**Finding the biaxial strain in the (010) plane that gives AlIn2As3 (Cc) a chosen strain normal to the plane**

We want to know at which biaxial strain in the (010) plane the strain normal to the plane of AlIn2As3 (Cc) reaches 1.58 %, within 0.10 %. We answer this with PET-OMAD-S calculations in UPET. Runs are available at -2, -1, +1 and +2 % and at no other settings.

At +2 %, the starting point, the calculation yields −1.34 %. The value obtained so far is too low. Since a crystal that is stretched in a plane usually gets thinner across it, the next run uses −1 %, which gives 0.76 %.

Fitting a straight line through the last two runs, we expect the target near −2.2 %. The closest setting available is −2 %, and there the result is 1.59 %. This is within the tolerance, so the search is complete.